Screening crystals that contain nickel for a particular mean nearest-neighbour distance

Among 10 crystals that contain nickel, the search is for a crystal with a mean nearest-neighbour distance of 1.9205 Å, allowing 0.0300 Å. Each candidate's mean nearest-neighbour distance is computed in turn with PET-OMAD-S in UPET 0.3.1.

The table below gives the known mean atomic mass of every candidate.

| candidate | mean atomic mass (u) |
|---|---|
| InNi2Sb (Pmn2_1) | 88 |
| La2MgNi2 (P4/mbm) | 84 |
| Co3Ni3Sn4TeS3 (Cm) | 75 |
| CoNiB2 (C2/m) | 35 |
| BaNiS3 (P6_3/mmc) | 58 |
| Ni4Si5Ge3 (P-43m) | 49 |
| ZrAlNi2 (Heusler) | 59 |
| Ni2BrN (P-4m2) | 53 |
| CoNiMoSi6 (I4mm) | 42 |
| HfNi2 (cubic Laves) | 99 |

The choice of candidates is guided by a trend seen in earlier results for crystals that contain nickel, in which a higher mean atomic mass is mostly accompanied by a larger mean nearest-neighbour distance. The first candidate is InNi2Sb, whose mean nearest-neighbour distance comes out as 2.5552 Å. The result exceeds the target, and the search turns to a lower mean atomic mass. The choice is CoNiB2, at 35 u, which yields 1.9247 Å. This crystal is therefore the one sought, and the search ends here.